Target: a Fermi velocity of 2.41 ×10⁵ m/s, within 0.20 ×10⁵ m/s. The candidates are 10 crystals of space group P3m1. Their Fermi velocity is calculated one by one with r2SCAN in the unnamed code. The table below gives the known mean atomic mass of each candidate.

| candidate | mean atomic mass (u) |
|---|---|
| AuPdSnSb | 136.0 |
| HfMoCN | 75.1 |
| CuPdSnSb | 102.6 |
| Cu2AuSn | 110.7 |
| InAuPdSb | 135.0 |
| AgPdSnSb | 113.7 |
| AlNiCu | 49.7 |
| NiCuRu2 | 81.1 |
| AlMoN2 | 37.7 |
| TiRuCN | 43.7 |

The candidates are crystals of space group P3m1. For such crystals of space group P3m1, earlier results link a higher mean atomic mass with a higher Fermi velocity in most cases. The choice relies on this link.

1. The opening candidate is NiCuRu2, with a result of 3.26 ×10⁵ m/s.
2. The result is above the target. So a crystal with a lower mean atomic mass comes next: HfMoCN, at 75.1 u. It yields 3.57 ×10⁵ m/s.
3. For HfMoCN, the value went the wrong way. The rule of thumb failed here. The mean atomic mass alone does not decide. The search continues. To bring the value down toward the target, we try TiRuCN, with a lower mean atomic mass of 43.7 u. The result is 3.28 ×10⁵ m/s.
4. The result is too high. Next comes AlMoN2, with a lower mean atomic mass of 37.7 u. Its value is 2.35 ×10⁵ m/s.

This crystal is the one sought. The search ends.